Which pressure brings the density of Mg2Si (antifluorite) to 2.168 g/cm³? We accept anything within 0.009 g/cm³. To find out, we run r2SCAN+D3(BJ) in GPAW 26.7.0. The catch is that runs exist for 0, 1.5, 3, 4.5 and 6 GPa and for nothing in between.

At 0 GPa, the first run gives 2.035 g/cm³. Right now we are too low. From physics, pressure raises the density. So the next run should use 1.5 GPa. That run gives 2.084 g/cm³. A linear estimate from the last two points puts the target near 4.1 GPa. We run at 4.5 GPa, the closest available setting. That gives 2.173 g/cm³. This is close enough to 2.168 g/cm³. We are done, after three runs.